The task: among 12 crystals of space group I-4m2, find one with a minimum direct gap of 2.8 eV, within 0.1 eV. Each candidate is calculated in turn with r2SCAN in VASP. Each candidate has a known mean nearest-neighbour distance. These values come from earlier calculations and are listed below.

```
candidate	mean nearest-neighbour distance (Å)
YNbSiGeO8	1.764
Al2GaSb3	2.669
Al3P2N	2.164
KInF4	2.109
Al3Sb2As	2.584
Al2GaBiAs2	2.524
Al2GaP3	2.366
Al2GaAs3	2.456
NbInO4	2.007
Ga4InP5	2.385
Al3SbAs2	2.509
Ga2BP3	2.200
```

A rule from earlier results applies to crystals of space group I-4m2. Those with a larger mean nearest-neighbour distance mostly have a smaller minimum direct gap. So the mean nearest-neighbour distance guides the choice.

1. The search begins with Al2GaP3. It gives 2.2 eV.
2. That is too low. So a crystal with a smaller mean nearest-neighbour distance comes next: Ga2BP3, whose mean nearest-neighbour distance is 2.200 Å. It gives 0.9 eV.
3. For Ga2BP3, the value went the wrong way. So mean nearest-neighbour distance alone does not decide the result. We continue. YNbSiGeO8 follows, chosen for its smaller mean nearest-neighbour distance of 1.764 Å. Result: 3.5 eV.
4. Above target, so the search turns to a larger mean nearest-neighbour distance. NbInO4 has 2.007 Å and gives 2.8 eV.

This is within the tolerance. It is the crystal we were looking for.